Among 9 crystals that contain aluminium, one with an effective hole mass of 0.34 mₑ, within 0.07 mₑ, is sought. Calculations with PBEsol in CP2K are run one candidate at a time. The crystal structures were relaxed beforehand with another method, LDA. The table below shows the band gap for each candidate. The values come from earlier calculations.

| candidate | band gap (eV) |
|---|---|
| VAlPb2O6 (Amm2) | 0.776 |
| ScAlO3 (C2/m) | 3.979 |
| Al4GaInN6 (P3m1) | 1.595 |
| AlGaInAs3 (Cm) | 0.626 |
| Al3Sb2As (Imm2) | 0.919 |
| AlGaO3 (C2/m) | 3.252 |
| Al2Cu2Se3S (C2) | 1.117 |
| Sc2AlGaO6 (P-6m2) | 3.298 |
| Al4InBN6 (P3m1) | 1.459 |

We choose candidates using a trend in earlier results for crystals that contain aluminium. In these, the effective hole mass is mostly larger when the band gap is larger.

The first candidate is Sc2AlGaO6. Its effective hole mass comes out at 1.10 mₑ. Too high. A crystal with a smaller band gap is next. AlGaO3 has 3.252 eV and gives 4.03 mₑ. This goes against the rule of thumb. AlGaO3 moved the result away from the target, so other factors besides the band gap matter. The search continues. Since the value is too high, we move to a smaller band gap. The candidate is VAlPb2O6 (0.776 eV), which gives 0.37 mₑ. This crystal meets the target. The search took three runs.